# Searching among sheets that contain manganese for a given maximum atomic spin moment

One of 9 sheets that contain manganese is wanted whose maximum atomic spin moment is 4.467 μB within 0.030 μB. The maximum atomic spin moment comes from PBE runs in Quantum ESPRESSO 7.5, one crystal per run. The candidates and their mean nearest-neighbour distances, as obtained in earlier calculations:

\begin{tabular}{lr}
\hline
candidate & mean nearest-neighbour distance (Å) \\
\hline
MnBiSbTe4 & 2.9789 \\
Mn2SbPSe6 & 2.4390 \\
MnFeP2Se6 & 2.3086 \\
MnFeP2S6 & 2.1454 \\
MnBi2Te2S2 & 2.8307 \\
La2MnTe2Se2 & 2.9352 \\
Mn2CrO6 & 1.9171 \\
MnSb2Te2Se2 & 2.8428 \\
MnCl2 & 2.5503 \\
\hline
\end{tabular}

Earlier results for sheets that contain manganese show that those with a larger mean nearest-neighbour distance mostly have a larger maximum atomic spin moment. This guides the choice of candidates. The calculation for Mn2SbPSe6, the first candidate, yields 3.708 μB. Below the target. Next is La2MnTe2Se2, whose mean nearest-neighbour distance is larger at 2.9352 Å, with a result of 4.449 μB. This crystal is the one sought, and the search ends here.